Among 10 crystals that contain aluminium, the task is to find one with a band gap of 0.49 eV, within 0.09 eV. The band gap is calculated with vdW-DF-cx in SIESTA, one candidate at a time. Earlier calculations give the mean nearest-neighbour distance of each candidate, as listed below.

| candidate | mean nearest-neighbour distance (Å) |
|---|---|
| Al3CuP2Se2 (P-4m2) | 2.4000 |
| AlInO3 (I4/mcm) | 1.9532 |
| Sc2AlSb3 (P-6m2) | 2.9131 |
| AlGaB2N4 (Amm2) | 1.7019 |
| AlInPCl (R3m) | 2.6019 |
| Nb2Al3Pt (P6_3/mmc) | 2.6217 |
| YAl3N4 (Cmmm) | 2.0952 |
| AlGa3B2N6 (Amm2) | 1.6479 |
| ScAlIn2N4 (R3m) | 2.2246 |
| Al2TeSe (P-3m1) | 2.5685 |

Among crystals that contain aluminium, a larger mean nearest-neighbour distance has mostly gone together with a smaller band gap in earlier results, and the search uses this to choose the next candidate.

We start with Nb2Al3Pt, which gives 0.00 eV. This is too low, so the next candidate has a smaller mean nearest-neighbour distance: Al3CuP2Se2, whose mean nearest-neighbour distance is 2.4000 Å. It gives 0.95 eV. A straight line through the last two results puts the target at a mean nearest-neighbour distance of about 2.5073 Å. Of the candidates left, Al2TeSe comes nearest, at 2.5685 Å, and it gives 0.93 eV. The result is above the target. We therefore move to a crystal with a larger mean nearest-neighbour distance, namely AlInPCl (2.6019 Å), which gives 0.49 eV. With this result, the search for a crystal near 0.49 eV is complete.